For ScAgSe2 (P-3m1), the biaxial strain in the (0001) plane was varied to bring the minimum direct gap to 0.892 eV, within 0.005 eV. Each run was an LDA calculation in FLEUR. The atomic positions and cell shapes came from an earlier relaxation with PBEsol. We were able to run the calculations at -0.75, 0, +0.75 and +1.5 % and at no other settings.

The first setting tried was +0.75 %, and the result was 0.958 eV. The value was above the target. Since one run could not show the direction, a second run was made at 0 %, which gave 0.925 eV. From a straight line through the two most recent runs, the target lay at about −0.75 %. The next run was made at −0.75 %, the nearest available setting, and gave 0.893 eV. As this was close enough to 0.892 eV, the search was finished.

The following table summarises the runs described above in the order in which they were performed.

| strain (%) | minimum direct gap (eV) |
|---|---|
| 0.75 | 0.958 |
| 0 | 0.925 |
| −0.75 | 0.893 |